# Finding the biaxial strain in the (100) plane that gives Si2GeN4 (Pm) a target band gap

The question here is at which biaxial strain in the (100) plane the band gap of Si2GeN4 (Pm) reaches 3.830 eV, within 0.020 eV, and we answer it with GFN1-xTB calculations in tblite. Only the settings -1.5, -0.75, 0, +0.75 and +1.5 % are available for runs, so the search is limited to these.

Starting from 0 %, the result is 3.963 eV.
This is too high, and a single run does not tell us which way to go, so a second run is made at +1.5 %. It gives 3.767 eV.
A linear estimate based on the last two runs suggests about +1.02 %, so the next run is at +0.75 %, which comes out at 3.888 eV.
No available setting gives a result within the tolerance. The target, 3.830 eV, falls between what +0.75 % and +1.5 % produce, and these two are neighbours in the range. Of them, +0.75 % comes closest at 3.888 eV. Interpolating linearly between the two results puts the target at roughly +1.11 %.

The table below lists every run described above, in the order they were carried out.

```
strain (%)  band gap (eV)
0                   3.963
1.5                 3.767
0.75                3.888
```